## Picking a crystal from the crystals of space group R-3m by its basal-plane phonon-limited resistivity at 300 K

I am searching 12 crystals of space group R-3m for a basal-plane phonon-limited resistivity at 300 K of 21.3 μΩ cm, within 1.0 μΩ cm, calculating one candidate at a time with PBEsol in the unnamed plane-wave code. I collected the Drude plasma energy of the candidates from earlier calculations:

<table>
<tr><th>candidate</th><th>Drude plasma energy (eV)</th></tr>
<tr><td>Ti2CN</td><td>6.3</td></tr>
<tr><td>Ti3Mo2</td><td>4.3</td></tr>
<tr><td>Sc2AsTe</td><td>3.9</td></tr>
<tr><td>TaVC2</td><td>5.4</td></tr>
<tr><td>Li3Zn2</td><td>6.5</td></tr>
<tr><td>YSi2</td><td>4.4</td></tr>
<tr><td>Re2W3</td><td>7.9</td></tr>
<tr><td>Zr2CN</td><td>6.5</td></tr>
<tr><td>ZrNiSi4</td><td>3.1</td></tr>
<tr><td>Hf2Al3Ir</td><td>3.9</td></tr>
<tr><td>Hf2CN</td><td>6.9</td></tr>
<tr><td>HfNiSi4</td><td>3.5</td></tr>
</table>

Among crystals of space group R-3m, a higher Drude plasma energy has mostly gone with a lower basal-plane phonon-limited resistivity at 300 K in earlier results, so I let that guide the choice.

Starting with Hf2Al3Ir, I get a basal-plane phonon-limited resistivity at 300 K of 33.5 μΩ cm. Too high. I moved to TaVC2, whose Drude plasma energy is higher (5.4 eV), and got 30.1 μΩ cm. To bring the value down I chose Ti2CN, whose Drude plasma energy of 6.3 eV is higher. Its result is 11.9 μΩ cm. The search turns up nothing further. What I have so far, together with the rule behind the search, places the wanted Drude plasma energy between 5.4 eV and 6.3 eV. I have no untried candidate in that range. My closest result remains 30.1 μΩ cm, for TaVC2.